Calculations with PET-OMAD-S in UPET are used to find at which biaxial strain in the (0001) plane the volume per atom of Sc2GaN3 (P-3m1) comes to 10.47 Å³, within 0.02 Å³. The choice of setting is limited to -1, -0.5, 0, +0.5 and +1 %.

The first run, at 0 %, gives 10.56 Å³. The current result is too high. It is known that stretching a crystal usually gives it more volume. This points to -1 %, which gives 10.40 Å³. A straight line through the last two runs reaches the target at about -0.56 %. The nearest available setting is -0.5 %. It gives 10.48 Å³. The target is met within the tolerance, and the search is complete.

The following table gives every run in sequence.

```
strain (%)  volume per atom (Å³)
0                          10.56
-1                         10.40
-0.5                       10.48
```